The goal is a maximum atomic spin moment of 2.237 μB, within 0.060 μB, among 9 films that contain iron. The candidates are calculated one by one with PBEsol in SIESTA. The table below collects the mean nearest-neighbour distance for every candidate, taken from earlier calculations.

\begin{tabular}{lrrr}
\hline
candidate & crystal structure & film & mean nearest-neighbour distance (Å) \\
\hline
FeNi2Pt(110) & Pmmm & 4.2 Å & 2.4275 \\
FeRu2Si(110) & Heusler & 6.3 Å & 2.4906 \\
Fe2Co(100) & Fmmm & 5.6 Å & 2.3343 \\
HfFeCo2(110) & – & 9 Å, Fe at the surface & 2.4417 \\
LaFe2BiP(101) & – & 7 Å, Bi at the surface & 2.4316 \\
FeCoNiO3(001) & – & 13 Å, Co at the surface & 2.0615 \\
Fe3Ni2(110) & I4/mmm & 3.5 Å & 2.3851 \\
Mn2FeO3(110) & – & 9 Å, Fe at the surface & 2.0568 \\
KFe2As2(101) & I4/mmm & 3.6 Å & 2.5229 \\
\hline
\end{tabular}

Since earlier results for films that contain iron show that those with a larger mean nearest-neighbour distance mostly have a smaller maximum atomic spin moment, we let the mean nearest-neighbour distance guide which candidate comes next.

A first calculation for HfFeCo2(110) gives a maximum atomic spin moment of 2.924 μB.

The target lies below this value. The next crystal should have a larger mean nearest-neighbour distance, and KFe2As2(101), at 2.5229 Å, is chosen. Its result is 2.216 μB.

This crystal therefore fulfils the search, which ends after two runs.